Using VASP with PBE, I searched for the thickness of a film with (11-20) faces at which the ionisation energy of MgGeN2 (P3m1) comes to 5.215 eV, within 0.020 eV. The settings we could run are 4.9, 6.5, 8.1 and 9.7 Å. Nothing in between was computed.

At 6.5 Å the result is 5.072 eV. The value is below the target, but one run says nothing about the slope. A second run at 8.1 Å gives 4.925 eV. The last step went the wrong way, so next is 4.9 Å, on the other side. It gives 5.225 eV. That meets the target of 5.215 eV within the tolerance. The search is finished.